The goal is the biaxial strain in the (11-20) plane that brings the strain normal to the plane of TiZnO3 (R-3) to -0.67 %, within 0.20 %. We calculate with rigid-ion Morse in LAMMPS. The data set contains runs at -2.4, -1.2, +1.2 and +2.4 % only.

Starting at -2.4 %, the calculation gives 1.62 %. Because the value is too high and a crystal that is stretched in a plane usually gets thinner across it, the search chooses -1.2 % next. That run returns 0.79 %.

Drawing a straight line through the last two results, we expect the target at about +0.9 %. The run at +1.2 %, the nearest option, yields -0.74 %. That matches the target of -0.67 % within the tolerance, and the search ends after three runs.